The target is a Debye temperature of 600.5 K, within 10.0 K, and the candidates are 10 crystals of three elements. Calculations with MACE-MPA-0 in MACE are run for one of them at a time.

The table below gives the volume per atom of the candidates, as found in earlier calculations.

\begin{tabular}{lr}
\hline
candidate & volume per atom (Å³) \\
\hline
Pt2SiGe (P2\_1/c) & 16.04 \\
Al2CuRu (P4mm) & 13.42 \\
Fe2Co2Pt (R3m) & 12.73 \\
NbSi4C5 (R3m) & 11.38 \\
GaIn2N3 (Cm) & 14.55 \\
Al6Co5Rh (P4/mmm) & 11.92 \\
Mn2TeSe (R3m) & 29.48 \\
NbNi6Mo (P-6m2) & 12.18 \\
MgCo3C (Pm-3m) & 10.72 \\
Ti4CuPd (P4/mmm) & 18.50 \\
\hline
\end{tabular}

For crystals of three elements, earlier results suggest that where the volume per atom is larger, the Debye temperature is mostly lower. That points us toward the next candidate. For GaIn2N3, the first candidate, the Debye temperature is 419.1 K. The result falls short of the target. Next comes NbSi4C5, with a smaller volume per atom of 11.38 Å³, and it gives 761.0 K. A straight line through the last two results puts the target at a volume per atom of about 12.87 Å³. Of the remaining candidates, Fe2Co2Pt comes nearest (12.73 Å³), and it gives 355.1 K. If we draw a straight line through the last two results, the target falls at a volume per atom of roughly 11.91 Å³. The closest candidate left is Al6Co5Rh, at 11.92 Å³, which yields 602.3 K. That matches the target of 600.5 K, so this crystal is the one sought.